**Target volume per atom for Ti3Nb2CN4 (R3m) and the strain along [0001] under uniaxial stress that gets there**

This search looks for the strain along [0001] under uniaxial stress giving Ti3Nb2CN4 (R3m) a volume per atom of 9.84 Å³, with a tolerance of 0.01 Å³. Each run is a PBEsol calculation in VASP. Worth bearing in mind that runs are limited to -2, -1, 0, +1 and +2 %.

Starting at +1 %, the result is 9.95 Å³. Because stretching a crystal usually gives it more volume, and the current value is too high, 0 % is the setting to try next. It gives 9.91 Å³.

On a straight line through the last two results, the target would lie at about -1.8 %. The nearest setting to hand is -2 %. It gives 9.84 Å³. Inside the tolerance, so no further runs are needed. Three runs in all.